The task is to find, among 11 crystals of space group I4mm that contain oxygen, one whose density is 6.2 g/cm³ within 0.1 g/cm³. Candidates are calculated one by one with SevenNet-l3i5, using SevenNet 0.13.0.

Each candidate's mean atomic mass is known beforehand and appears in the table below.

| candidate | mean atomic mass (u) |
|---|---|
| ZnSn2PbO4 | 72 |
| RbLaTiO4 | 48 |
| LuMgAlO4 | 41 |
| BaHf2PbO6 | 80 |
| Sr3HfSnO7 | 56 |
| TiWO5 | 45 |
| ZrWO5 | 51 |
| TaVO5 | 45 |
| NaLaVO4 | 40 |
| CaMgMnO4 | 26 |
| BaSrIrO4 | 69 |

Earlier results for crystals of space group I4mm that contain oxygen show that those with a higher mean atomic mass mostly have a higher density. This trend guides the choice of candidates. A first calculation, for RbLaTiO4, yields a density of 4.7 g/cm³. This is too low, so a crystal with a higher mean atomic mass comes next: Sr3HfSnO7, with 56 u. It gives 6.3 g/cm³. The crystal sought is therefore this one, found within the tolerance of the target after two runs.